For SiGe (zinc blende), the question is which thickness of a hydrogen-capped film with (110) faces brings the ionisation energy to 4.440 eV, within 0.010 eV. Runs with PBEsol in Quantum ESPRESSO settle it. For this question the available settings are 5.9, 7.9, 9.8 and 11.8 Å, and the answer must be drawn from among them.

A first calculation at 7.9 Å yields 4.540 eV. That lies above the target, but from one point we cannot yet tell the direction. A second run at 11.8 Å gives 4.435 eV. The target of 4.440 eV is thus met within the tolerance, and the search ends.